Crystals of space group P-6m2: search for a given net spin moment per atom

The question was which of 12 crystals of space group P-6m2 has a net spin moment per atom of 0.08 μB, within 0.02 μB. We calculated the net spin moment per atom for one candidate at a time with LDA in VASP 6.6.1. The density of states near the Fermi level of each candidate was already known from earlier calculations and is listed below.

<table>
<tr><th>candidate</th><th>DOS within 0.2 eV of the Fermi level (states/eV per atom)</th></tr>
<tr><td>InTlCo4</td><td>1.817</td></tr>
<tr><td>AlInCo4</td><td>1.710</td></tr>
<tr><td>ReMoSe2S2</td><td>0.538</td></tr>
<tr><td>ZnInCo4</td><td>1.635</td></tr>
<tr><td>Al2Co3Ir3</td><td>1.402</td></tr>
<tr><td>VCu2BrN2</td><td>0.863</td></tr>
<tr><td>ZrReTe2S2</td><td>0.851</td></tr>
<tr><td>MnPd3B2C2</td><td>0.355</td></tr>
<tr><td>Al2Co3Ni3</td><td>1.354</td></tr>
<tr><td>Al2Co3Ru3</td><td>1.474</td></tr>
<tr><td>VMoTe2S2</td><td>0.639</td></tr>
<tr><td>NbVO4</td><td>0.753</td></tr>
</table>

For crystals of space group P-6m2, earlier results indicated that the net spin moment per atom is mostly larger where the density of states near the Fermi level is higher. The choice was guided by this. First calculated was InTlCo4, with a net spin moment per atom of 0.62 μB. Since the result was too high, we chose ZrReTe2S2, with a lower density of states near the Fermi level (0.851 states/eV per atom). Its result was 0.00 μB. A straight line through the last two results put the target at a density of states near the Fermi level of about 0.976 states/eV per atom. The nearest remaining candidate was VCu2BrN2 (0.863 states/eV per atom), which gave 0.02 μB. The result fell short of the target, so we went to Al2Co3Ni3, whose density of states near the Fermi level of 1.354 states/eV per atom is higher. It gave 0.49 μB. After four runs, the search was stopped. The earlier results and the search rule pointed to a density of states near the Fermi level between 0.863 states/eV per atom and 1.354 states/eV per atom for a target of 0.08 μB. No untried candidate lay in that interval, and the nearest value found was 0.02 μB, for VCu2BrN2.